# Zn3CdSeS3 (R3m): finding the share of Zn replaced by Mg that gives the wanted effective hole mass

Here we look for a share of Zn replaced by Mg that brings the effective hole mass of Zn3CdSeS3 (R3m) to 0.553 mₑ. The tolerance is 0.010 mₑ. The runs use r2SCAN in GPAW. Only a fixed set of settings can be run: 0, 33.3, 66.7 and 100 %.

First run: at 0 %, we get 0.408 mₑ.

The first run sat at one end of the settings, and the value was too low. There is nowhere to go but the other way. So the next run uses 66.7 %, which gives 0.557 mₑ.

That is within the tolerance, so the search stops here.

Between the runs, interpolation gives about 64.9 % for exactly 0.553 mₑ.